Which of 13 crystals of three elements has a maximum zone-centre phonon frequency without LO shift of 610 cm⁻¹, within 20 cm⁻¹? We calculated the maximum zone-centre phonon frequency without LO shift with r2SCAN+D3(BJ) in the unnamed plane-wave code, one candidate at a time.

For each candidate, the mean nearest-neighbour distance is already available from earlier calculations and is given in the table below.

| candidate | structure | mean nearest-neighbour distance (Å) |
|---|---|---|
| GaInO3 | Cmc2_1 | 1.909 |
| InAlN2 | P-4m2 | 1.969 |
| Ga3InTe4 | P3m1 | 2.614 |
| MoTeS | R3m | 2.518 |
| LiTaO3 | cubic perovskite | 2.124 |
| HfSiO4 | I4_1/amd | 1.702 |
| MgHgBi | half-Heusler | 3.003 |
| Ga4Te3Se | Pm | 2.516 |
| SiGeS4 | I4_1/a | 2.158 |
| BiSeBr | Pnma | 2.839 |
| MoSiSn | P3_212 | 2.715 |
| MgAl2Se4 | R-3m | 2.388 |
| Bi2TeS2 | R-3m | 2.842 |

Earlier results establish a tendency within crystals of three elements: those with a larger mean nearest-neighbour distance mostly have a lower maximum zone-centre phonon frequency without LO shift. The candidates were chosen with this in mind.

1. For MgAl2Se4, the first candidate, the calculation yields 483 cm⁻¹.
2. To raise the result, we selected a crystal with a smaller mean nearest-neighbour distance: SiGeS4, at 2.158 Å. Its calculation yields 596 cm⁻¹.

This agrees with the target of 610 cm⁻¹ within the tolerance, so this crystal is the one sought, identified after two runs.